**Screening crystals that contain arsenic for a target mean nearest-neighbour distance**

We sought which of 12 crystals that contain arsenic has a mean nearest-neighbour distance of 2.49 Å, within 0.02 Å, calculating the mean nearest-neighbour distance one candidate at a time with PBE in VASP.

The table below gives the known mean atomic mass for all candidates.

| candidate | mean atomic mass (u) |
|---|---|
| HgAsSe2 (R-3m) | 108.4 |
| Li2TaAsO6 (R3) | 36.6 |
| Ga2SbAs (P3m1) | 84.0 |
| Mg2ZnAsP (P3m1) | 44.0 |
| KNaSiAs2 (Ima2) | 48.0 |
| GaIn3AsP3 (Pm) | 72.8 |
| ZrCoAs (P4_2/mmc) | 75.0 |
| Al6AsP5 (P3m1) | 32.6 |
| AlIn5As4P2 (Cm) | 80.2 |
| GaIn4As3P2 (Imm2) | 81.6 |
| CeIn2As2 (P-3m1) | 103.9 |
| FeAs (NiAs type) | 65.4 |

Among crystals that contain arsenic, a higher mean atomic mass has mostly gone with a larger mean nearest-neighbour distance in earlier results, and the choice of candidates is guided by this.

The first candidate is HgAsSe2, with a calculated mean nearest-neighbour distance of 2.82 Å. As the result is too high, ZrCoAs was taken next because of its lower mean atomic mass, 75.0 u, and it gives 2.58 Å. On a linear estimate, the target should be met at a mean atomic mass near 62.5 u. FeAs, with a mean atomic mass of 65.4 u, is the nearest of the remaining crystals and gives 2.44 Å. A linear estimate from the last two results places the target near a mean atomic mass of 68.8 u. The closest remaining candidate is GaIn3AsP3, with 72.8 u. It gives 2.50 Å. With this result, the search has found the crystal it was looking for, after four runs.